This search goes through 16 crystals of space group Cm to find one with a volume per atom of 23.361 Å³, within 0.700 Å³. The volume per atom is calculated with LDA in the unnamed plane-wave code, one candidate at a time.

We already know the mean atomic mass of all candidates. It is listed below.

\begin{tabular}{lr}
\hline
candidate & mean atomic mass (u) \\
\hline
Mg3Al2Cd2 & 50 \\
Zn2CdHg2Te5 & 128 \\
Mg3Pb5Te6Se2 & 127 \\
La3YO6 & 60 \\
Al3Ga3Sb5As & 81 \\
AlGa3B2Sb5As & 78 \\
Al6As3P2N & 39 \\
TiNbVMoO8 & 35 \\
La2YScO6 & 51 \\
Ge2Sn2Te3Se3 & 100 \\
SiGe9Sn2 & 77 \\
Be5CdO6 & 21 \\
Nb4AsP3 & 67 \\
Ba2Ge2Te3Se3 & 104 \\
Ge2Pb2Te3Se3 & 118 \\
Pd3PtSi2Ge2 & 89 \\
\hline
\end{tabular}

For crystals of space group Cm, earlier results show a common pattern: when the mean atomic mass is higher, the volume per atom is mostly larger as well. Let's use that to pick candidates. We begin with Ba2Ge2Te3Se3. Its calculated volume per atom is 28.971 Å³. The value lies above the target. A crystal with a lower mean atomic mass is therefore next: AlGa3B2Sb5As, whose mean atomic mass is 78 u. It gives 23.224 Å³. That value is close enough to the target of 23.361 Å³, and this crystal is the one the search was after. It took two runs.